Finding the strain along [001] under uniaxial stress that sets the density of MnCo (CsCl type)

The task is to find the strain along [001] under uniaxial stress at which MnCo (CsCl type) has a density of 8.78 g/cm³, within 0.01 g/cm³. Each trial is an LDA calculation in GPAW. It should be borne in mind that the computations are limited to 0, +1.5, +3 and +4.5 %.

The opening run is made at +4.5 %, and it returns 8.71 g/cm³. Our value is too low at this stage. Since stretching a crystal usually lowers its density, the next setting to try is +1.5 %, and it gives 8.78 g/cm³. We are within the tolerance, so the search is complete.